## Finding the strain along [111] under uniaxial stress that gives FeSi (P2_13) a wanted maximum zone-centre phonon frequency without LO shift

At which strain along [111] under uniaxial stress does the maximum zone-centre phonon frequency without LO shift of FeSi (P2_13) reach 414 cm⁻¹, within 2 cm⁻¹? We answer this with SevenNet-0 calculations in SevenNet 0.13.0. The choice is limited to -4.5, -3, -1.5 and 0 %, the only settings at which runs can be made.

The first run, at 0 %, gives 398 cm⁻¹.

The first result, taken at an end of the range, was too low. That leaves settings on one side only, so we go on with -3 %, which yields 419 cm⁻¹.

Now the target is enclosed by the runs at -3 % and 0 %. Between them we pick -1.5 %, which gives 410 cm⁻¹.

Here the search ends without a match. The results for -3 % and -1.5 % bracket 414 cm⁻¹, but neither is close enough. The best available is -1.5 %, giving 410 cm⁻¹. Straight-line interpolation puts the target at about -2.2 %.